Selection of a crystal with a specified band gap from crystals that contain tin

The question addressed was which of 13 crystals that contain tin attains a band gap of 3.227 eV, within 0.090 eV. The band gap was calculated successively for single candidates, using PW91 with FLEUR MaX-R8.1. Prior to these calculations, the structures were relaxed with PBEsol. For all candidates, the mean atomic mass was known beforehand. The values are given below.

```
candidate,mean atomic mass (u)
InAu2HgSn (P-6m2),165.6
Hf3Sn3N8 (R-3m),71.7
Ag5AuSn2 (Amm2),121.7
Mg2TiSnO6 (R3),31.1
SnSiO4 (Cmmm),35.1
KLuSn2O6 (P4/mmm),54.7
SnS (Pnma),75.4
Cd2SnPb2Se5 (R3m),115.3
Mg8Ge3Sn (Pm-3m),44.3
Ge3Sn (Fm-3m),84.1
SnSeS (Imma),76.6
Nb3Sn (Pm-3n),99.4
Ag3Au3Sn2 (P-6m2),144.0
```

Among crystals that contain tin, a higher mean atomic mass has mostly been found together with a smaller band gap in earlier results. The choice of the next candidate is guided by this.

1. The calculations began with Hf3Sn3N8, whose band gap came out as 0.152 eV.
2. A result below the target was obtained, so Mg2TiSnO6 was selected, having a lower mean atomic mass of 31.1 u. The calculation gave 3.195 eV.

The target of 3.227 eV is thus met within the tolerance, and the search is concluded after two runs.